**Finding the thickness of a film with (111) faces that gives Nb (bcc) the mean nearest-neighbour distance I want**

The question is at which thickness of a film with (111) faces the mean nearest-neighbour distance of Nb (bcc) reaches 2.56 Å, within 0.01 Å, and PBEsol calculations in Quantum ESPRESSO are used to find it. We can run the calculation at 4.8, 5.7, 6.7 and 7.6 Å and at no other setting.

At 5.7 Å, the first result is 2.62 Å.

The result lies above the target, and a second run at 6.7 Å is needed to see which way the value moves. It comes out at 2.66 Å.

The change went the wrong way, so the next run is at 4.8 Å, on the other side. That yields 2.56 Å.

That falls within the tolerance, so no further runs are needed.